## Screening films with (11-20) faces for a target surface energy

The question is which of 9 films with (11-20) faces has a surface energy of 0.17 J/m², within 0.04 J/m². I answer it by calculating the candidates one after another with PBE in Quantum ESPRESSO.

Here are the known values of the mean nearest-neighbour distance for the candidates, taken from earlier calculations.

| candidate | crystal structure | film | mean nearest-neighbour distance (Å) |
|---|---|---|---|
| FeSb(11-20) | NiAs type | 6.0 Å | 2.5687 |
| CdS(11-20) | NiAs type | 7.6 Å | 2.6418 |
| TiBeB(11-20) | P-6m2 | 9.8 Å | 2.0197 |
| WPb2(11-20) | P6_222 | 10.2 Å | 2.7700 |
| NiAs(11-20) | NiAs type | 3.6 Å | 2.3358 |
| PdPtSbI(11-20) | P3m1 | 6.3 Å | 2.6935 |
| MnCoPb(11-20) | P6_3/mmc | 9.0 Å | 2.5677 |
| Au2Ge2Te5(11-20) | P-3m1 | 4.2 Å | 2.7158 |
| Al2SbAs(11-20) | P3m1 | 6.3 Å | 2.5139 |

To choose the next candidate, I relied on earlier results for films with (11-20) faces: in these, a larger mean nearest-neighbour distance mostly comes with a lower surface energy.

The first calculation, for TiBeB(11-20), gives 3.30 J/m². Since the result is too high, I moved to PdPtSbI(11-20), whose mean nearest-neighbour distance is larger at 2.6935 Å. The result is 0.32 J/m². From a linear estimate over the last two runs, the mean nearest-neighbour distance should be about 2.7274 Å. The closest remaining candidate is Au2Ge2Te5(11-20) at 2.7158 Å, which gives 0.20 J/m². The calculation for Au2Ge2Te5(11-20) gives 0.20 J/m², which meets the target. I needed three runs.